## Selection of a crystal by band gap among crystals that contain antimony

This section searches 12 crystals that contain antimony for a band gap of 7.51 eV, within 0.30 eV. Calculations are done individually with GPAW 26.7.0, using HSE06@PBE. Geometry relaxation had been carried out with PBEsol and was not repeated here.

The following table lists the candidates with their mean atomic masses, which are known beforehand.

```
candidate	structure	mean atomic mass (u)
LiSbF6	R-3	30
Sb2O3	P-42_1c	58
BiSbTe2Se	Cm	133
Na2SbPN4	I-4	32
AlB2SbP2	I-4m2	39
Al2SbP	P-4m2	52
Al5Sb3As2	Imm2	65
TaInBiSbO8	Cm	63
AlGa7Sb8	P3m1	93
Rb2Ca2SbAs	P4mm	75
KSbF6	P4_2/mcm	34
Al2Ga3Sb3P2	Imm2	69
```

For crystals that contain antimony, earlier results indicate that a higher mean atomic mass mostly goes with a smaller band gap. The next candidate is chosen on this basis. The search starts with BiSbTe2Se, which gives 0.24 eV. The result falls short of the target. The next candidate has a lower mean atomic mass: Al2SbP (52 u), which gives 1.23 eV. Too low. Moving to a lower mean atomic mass, the next run is LiSbF6 (mean atomic mass 30 u), with a result of 7.51 eV. The result matches the target, which identifies this crystal as the one sought and ends the search.